## Selection of a crystal with a given minimum direct gap from a set of crystals that contain gallium

Calculations with MS2 in GPAW are used to find, among 14 crystals that contain gallium, a crystal whose minimum direct gap equals 2.6 eV to within 0.1 eV. Only one candidate is calculated at a time. The structures used here were obtained from a previous relaxation with r2SCAN.

The table below summarizes the mean atomic mass of each candidate, which does not need to be calculated.

| candidate | structure | mean atomic mass (u) |
|---|---|---|
| ScGa2InN4 | P4mm | 44 |
| Al3GaIn2Sb6 | P3m1 | 93 |
| GaB2PN2 | P3m1 | 25 |
| YScGa4N6 | Cm | 41 |
| Al2GaAs3 | Imm2 | 58 |
| Al3Ga3As2P4 | Pmm2 | 47 |
| AlGaInAs3 | P3m1 | 73 |
| Sc2AlGaO6 | Cm | 28 |
| Al3GaIn2P6 | P3m1 | 47 |
| GaIn3O6 | R3 | 51 |
| Ga3AlN4 | Cm | 37 |
| GaN | rock salt | 42 |
| AlGaCu2O4 | C2/m | 36 |
| Al5GaN6 | P3m1 | 24 |

Candidates were chosen with reference to earlier results for crystals that contain gallium, which show that a higher mean atomic mass mostly goes with a smaller minimum direct gap. For Sc2AlGaO6, the first candidate, the minimum direct gap is calculated to be 3.1 eV. As the value exceeds the target, a candidate with a higher mean atomic mass is chosen, namely Ga3AlN4 (37 u), which yields 2.6 eV. This crystal is thus the one sought, and no further candidates were calculated. In total, two runs were made.